Which share of Ga replaced by In gives AlGaAsP (R3m) the wanted lattice parameter a

This search finds the share of Ga replaced by In that gives AlGaAsP (R3m) a lattice parameter a of 6.7948 Å, within 0.0200 Å. Each run is a PET-OMAD-S+D3(BJ) calculation in UPET. Calculations are available only at 0, 33.3, 66.7 and 100 %.

Starting at 0 %, the value is 6.7486 Å.

An extreme setting was tried first and returned a value below the target. The search continues on the one side left, with 33.3 %, which gives 6.8360 Å.

No available setting reaches 6.7948 Å within tolerance. The target lies between the results for 0 % and 33.3 %, and 33.3 % is the closer, at 6.8360 Å. A linear estimate places the target at about 18 %.